The question was at which biaxial strain in the (001) plane the volume per atom of RuSi (CsCl type) reaches 12.561 Å³, within 0.030 Å³. I answered it with AM05+SOC calculations in VASP 6.6.1. The setup allows runs at -1.6, -0.8, 0, +0.8 and +1.6 %, but not at any other setting.

First I tried 0 % and got 12.265 Å³. With the current value too low, and given that stretching a crystal usually gives it more volume, the sensible next step was +0.8 %. It produced 12.406 Å³. Going by a straight line through the last two points, about +1.68 % should hit the target. The nearest setting, +1.6 %, gave 12.552 Å³. That was close enough, so the search ended after three runs.